Among 15 crystals of space group R-3m that contain tin, one with a longitudinal speed of sound of 5.580 km/s within 0.200 km/s is sought. Each candidate is calculated separately using MACE-MPA-0 in MACE. The table lists the mean atomic mass of the candidates, which is already available.

```
candidate,mean atomic mass (u)
ZrSn3S8,58.65
HfSn3Te8,129.62
HfSn3Se8,97.20
Mn2CdFe4Sn,70.55
Sn2SeO3,60.73
NbSn3S8,58.79
Zr5SnN8,49.06
GeSnS2,63.86
Mg6SnO7,26.90
CaSnSe2,79.18
Sn2SO3,52.91
Ge5SnN8,42.42
Si3Sn,50.74
SnPb4Te3S2,139.44
Cd4SnS5,72.86
```

The choice was guided by earlier results for crystals of space group R-3m that contain tin, in which a higher mean atomic mass mostly comes with a lower longitudinal speed of sound.

For the first candidate, SnPb4Te3S2, the result is 3.081 km/s. The value is below the target, and CaSnSe2, with a lower mean atomic mass of 79.18 u, is tried next. It gives 4.183 km/s. Too low a value calls for a lower mean atomic mass. The next candidate, Zr5SnN8 with 49.06 u, gives 6.215 km/s. A straight line through the last two results puts the target at a mean atomic mass of about 58.47 u. Of the candidates left, ZrSn3S8 comes nearest, with 58.65 u, and it gives 4.073 km/s. From the last two results, a linear estimate gives roughly 51.90 u for the mean atomic mass. The candidate left that comes nearest is Sn2SO3 (52.91 u). It gives 4.609 km/s. Because the result is too low, Si3Sn is calculated next, as its mean atomic mass of 50.74 u is lower. It gives 5.631 km/s. The result matches the target of 5.580 km/s, so this is the crystal sought. The search took six runs.